Calculations with PBE+D3(BJ) in CP2K 2026.2 were used to find the biaxial strain in the (010) plane at which CdHgPCl (Pmm2) has an in-plane stress of -0.804 GPa, within 0.200 GPa. The answer has to be looked for among -2.4, -1.2, +1.2 and +2.4 %, since runs are possible at these settings only.

At +1.2 %, the first run gave 0.736 GPa.

So far the value is too high. The next setting, -2.4 %, was picked on the side indicated by the fact that more stretching needs more tensile stress, and it gave -1.599 GPa.

The last two runs, joined by a straight line, reach the target at about -1.2 %. The run at -1.2 %, the nearest available setting, gave -0.786 GPa.

The target of -0.804 GPa is met within the tolerance, so no further runs were needed.